A numerical search through crystals of four elements for a wanted volume per atom

The question is which of 9 crystals of four elements has a volume per atom of 27.188 Å³, within 0.800 Å³. I calculate the volume per atom for one candidate at a time with PET-OMat-S in UPET. The mean atomic mass is already known for each candidate:

```
candidate           mean atomic mass (u)
HfNbV2O8 (P2)                      41.77
Ga4InSb4P (R3m)                    91.17
Ni4SiGeO8 (F-43m)                  33.11
BeCd5Te4Se2 (P3m1)                103.28
Ba2ScNbO6 (Amm2)                   50.85
LaYNi2C4 (Pmm2)                    49.16
TiNb4CN4 (R3m)                     48.75
YAl2GaN4 (C2/m)                    33.58
Co3Cu2AgSn2 (Pmm2)                 81.15
```

Earlier results for crystals of four elements show that those with a higher mean atomic mass mostly have a larger volume per atom. I use this to guide the choice of the next candidate.

Run 1: BeCd5Te4Se2, with a volume per atom of 31.835 Å³.

With the result above the target, I go to a lower mean atomic mass and calculate Ga4InSb4P (91.17 u). It gives 29.443 Å³.

Drawing a straight line through the last two results gives a mean atomic mass of about 79.75 u for the target. Of those left, Co3Cu2AgSn2 is closest, at 81.15 u. The result is 14.386 Å³.

Outcome: no crystal found. The window for the mean atomic mass set by the results and the search rule runs from 81.15 u to 91.17 u, and I have no untried candidate inside it. Closest result: Ga4InSb4P, 29.443 Å³.